We want a maximum zone-centre phonon frequency without LO shift of 434 cm⁻¹ for Co3S4 (Fd-3m), within 1 cm⁻¹. The setting to change is the biaxial strain in the (001) plane. All runs are PBEsol calculations in the unnamed code. The available settings are 0, +0.75, +1.5 and +2.25 %. Runs at any other setting are not possible.

Our first calculation is at 0 %. It yields 441 cm⁻¹. The first setting lies at the end of the range. Its value is too high. So the search continues on the one side that is left, with +1.5 %. This gives 426 cm⁻¹.

A linear estimate puts the target at about +0.70 %. We choose the nearest setting, +0.75 %. The run gives 434 cm⁻¹. This is close enough to 434 cm⁻¹. The search ends after three runs.